I sought the biaxial strain in the (11-20) plane at which the mean nearest-neighbour distance of AgInTe2 (R3m) comes to 2.8030 Å with a tolerance of 0.0010 Å, running PBE calculations in Quantum ESPRESSO at several settings. Calculations are available only at the following settings: -0.8, 0, +0.8 and +1.6 %.

I started the search at +0.8 %, where the value comes out as 2.8107 Å. The search has so far produced a value that is too high. As stretching a crystal usually moves its atoms apart, the setting to try next is -0.8 %. Its result is 2.7955 Å.

A linear estimate from the last two results places the target near -0.01 %. I therefore ran at 0 %, the closest setting available, which gives 2.8035 Å. This meets the target of 2.8030 Å within the tolerance, which concludes the search.